# Setting the band gap of Zr2HfGeO8 (Amm2) by varying the pressure

We determine the pressure at which Zr2HfGeO8 (Amm2) has a band gap of 2.667 eV. The tolerance is 0.006 eV. Calculations use PBEsol as implemented in Quantum ESPRESSO 7.5. Calculations are available only at 0, 1.5, 3, 4.5 and 6 GPa.

The initial setting is 1.5 GPa. It yields 2.582 eV. The result lies below the target. A second run at 4.5 GPa is needed to find the direction. It yields 2.642 eV.

A linear estimate from the last two runs points to about 5.7 GPa. We run the closest available setting, 6 GPa. This yields 2.670 eV. It matches 2.667 eV within the tolerance. The search ends after three runs.